Among 14 crystals that contain titanium, one with a density of 3.279 g/cm³, within 0.200 g/cm³, was sought. Each candidate was calculated in turn with PBE+D3(BJ) in GPAW.

The table below lists the known mean atomic mass of each candidate.

```
candidate   structure  mean atomic mass (u)
Ti2W2Se5S3         Pm                  79.5
TiMo3Se3S5       P3m1                  61.1
CaTiCl2O2        Pmm2                  31.8
ZrTiS4          P-3m1                  44.6
TiW3Te4Se4       Pmm2                 118.8
TiBr2F2          Cmmm                  49.1
Ti3V2Se8S2       P3m1                  62.8
TiReW2S8         P3m1                  71.5
TiMo2SeS5        P3m1                  53.2
TiWMo2Te8          Pm                 120.4
TiNb2Se2S4      P-3m1                  57.8
TiS3           P2_1/m                  36.0
TiSn2SeS5        P3m1                  58.3
Zr2HfTiS8        Amm2                  55.4
```

The choice was guided by earlier results for crystals that contain titanium, in which a higher mean atomic mass mostly went with a higher density. Zr2HfTiS8 came first and gave a density of 4.183 g/cm³. Too high, so the search moved to a lower mean atomic mass, choosing ZrTiS4 at 44.6 u. It gave 3.725 g/cm³. By a straight line through the last two points, the target lay at a mean atomic mass of about 34.1 u. Among the remaining candidates TiS3 was nearest (36.0 u) and gave 3.370 g/cm³. This was the crystal that was sought, and the search stopped after three runs.